The task is to find the biaxial strain in the (10-10) plane that brings the lattice thermal conductivity at 300 K of BN (wurtzite) to 784.05 W/(m K), within 10.00 W/(m K), with PET-OMat-S calculations in UPET. No settings other than -2, -1, 0, +1 and +2 % were accessible to the calculations.

At +1 %, the first run yields 555.76 W/(m K).

The value falls short of the target, and the way to go is not yet known. A run at 0 % gives 629.17 W/(m K).

A linear estimate from the last two runs puts the target near -2.1 %. The closest setting available is -2 %, which gives 787.43 W/(m K).

This falls within the tolerance, which concludes the search.